## Matching a target volume per atom among crystals that contain oxygen

To find which of 11 crystals that contain oxygen came to a volume per atom of 11.4 Å³, within 0.4 Å³, candidates were calculated singly in LAMMPS with rigid-ion Morse.

The candidates are listed below with their known mean atomic mass.

| candidate | structure | mean atomic mass (u) |
|---|---|---|
| Ba3GeO5 | I4/mcm | 62.73 |
| Li4SiGeO6 | Cm | 18.71 |
| ZrTiO4 | Pnc2 | 33.85 |
| TiGeO4 | F-43m | 30.75 |
| Ba2SrO3 | P-3m1 | 68.38 |
| SrZrO3 | Cmcm | 45.37 |
| LiAlSiGeO6 | C2 | 23.06 |
| Li4SiO4 | P-1 | 13.32 |
| Mg2ZrGeO6 | R3 | 30.85 |
| CaSnO3 | I4/mcm | 41.36 |
| TiMnZnO4 | Imma | 33.17 |

The search was guided by a trend seen earlier for crystals that contain oxygen: where the mean atomic mass was higher, the volume per atom was mostly larger as well. The first candidate was Ba3GeO5, whose volume per atom came out as 17.6 Å³. The value lay above the target, so ZrTiO4, with a lower mean atomic mass (33.85 u), followed. It gave 11.6 Å³. As this crystal met the target of 11.4 Å³, it was taken as the result of the search.